This section searches 9 crystals of space group P3m1 that contain sulfur for one with an elastic constant C11 of 105.7 GPa within 3.0 GPa. Each candidate's elastic constant C11 is calculated in turn with MACE-MPA-0+D3(BJ), using MACE.

Earlier calculations give the following values of formation energy for the candidates.

```
candidate,formation energy (eV/atom)
W2Mo2SeS7,-0.93
ZrSeS,-1.50
Sn5SeS9,-0.54
Zr2SeS3,-1.56
SnSeS,-0.47
Al4In4Te2Se3S3,-0.51
Be3Cd3Se5S,-0.60
Ga2SeS,-0.66
TiPtS4,-0.90
```

For crystals of space group P3m1 that contain sulfur, previous results indicate that the elastic constant C11 is mostly lower where the formation energy is higher, and the search makes use of this. Al4In4Te2Se3S3 is taken first, and its elastic constant C11 is 64.2 GPa. Since the result is below the target, W2Mo2SeS7 is chosen next for its lower formation energy of -0.93 eV/atom. Its result is 266.3 GPa. A straight line through the two most recent results gives an estimated formation energy of -0.60 eV/atom for the target. Be3Cd3Se5S, whose formation energy of -0.60 eV/atom is the nearest available, gives 89.0 GPa. Drawing a straight line through the two latest results gives a formation energy of about -0.63 eV/atom. Ga2SeS, with -0.66 eV/atom, is the nearest of those remaining and gives 103.7 GPa. This crystal is therefore the one being looked for.